# Selecting one of the crystals of two elements by its mean nearest-neighbour distance

Aim: to find which of 8 crystals of two elements has a mean nearest-neighbour distance of 1.790 Å, within 0.030 Å. The mean nearest-neighbour distance is calculated with PBEsol+U in Quantum ESPRESSO, one candidate at a time.

Below is the known mean atomic mass of every candidate.

```
candidate          mean atomic mass (u)
SnO2 (Fd-3m)                       50.2
CuI (zinc blende)                  95.2
SiO2 (Fd-3m)                       20.0
CO2 (Fd-3m)                        14.7
GeO2 (I4_1/amd)                    34.9
CdO (zinc blende)                  64.2
GeO2 (Fd-3m)                       34.9
MgS (zinc blende)                  28.2
```

The choice is guided by earlier results for crystals of two elements: in most of them, a higher mean atomic mass is accompanied by a larger mean nearest-neighbour distance. The first candidate is MgS, and its mean nearest-neighbour distance comes out at 2.446 Å. Too high. Moving to a lower mean atomic mass, the search takes CO2, whose mean atomic mass is 14.7 u, and obtains 1.365 Å. The last two results, taken on a straight line, point to a mean atomic mass of about 20.0 u. The next candidate is therefore SiO2 (20.0 u), giving 1.606 Å. After three runs, the search was stopped. The selection rule, applied to the data collected, places the required mean atomic mass between 20.0 u and 28.2 u. No untried candidate lies within these bounds. Nearest result: SiO2, with 1.606 Å.